## Finding the pressure that gives AlB3N4 (Pmm2) a chosen volume per atom

At which pressure does the volume per atom of AlB3N4 (Pmm2) reach 9.95 Å³, within 0.07 Å³? Calculations with PBE+D3(BJ) in VASP answer this. Only a discrete set of settings can be examined here, namely 0, 2, 4 and 8 GPa.

The search starts at 8 GPa, where the calculation gives 8.62 Å³. It helps here to recall that pressure lowers the volume per atom. The value obtained so far is too low, so the next run uses 2 GPa, on the side this indicates, and yields 9.42 Å³. A straight line through the last two runs reaches the target at about −2.0 GPa. The nearest setting available is 0 GPa, which gives 9.92 Å³. That is within the tolerance, and the search stops here.